### The share of V replaced by Cr required for a set volume per atom in TaVC2 (P-6)

For TaVC2 (P-6), the volume per atom depends on the share of V replaced by Cr. Using LDA in VASP, we search for the share of V replaced by Cr that gives 10.16 Å³, within 0.02 Å³. Consider only 0, 33.3, 66.7 and 100 %, since runs at any other setting are not possible here.

The first run, at 33.3 %, gives 10.45 Å³.

This is too high. One run does not show which direction lowers the value, so a second run is made at 0 %. It gives 10.47 Å³.

The previous change went the wrong way. Going to the other side, at 100 %, gives 10.16 Å³.

Since this agrees with the target 10.16 Å³ within the tolerance, the search stops here.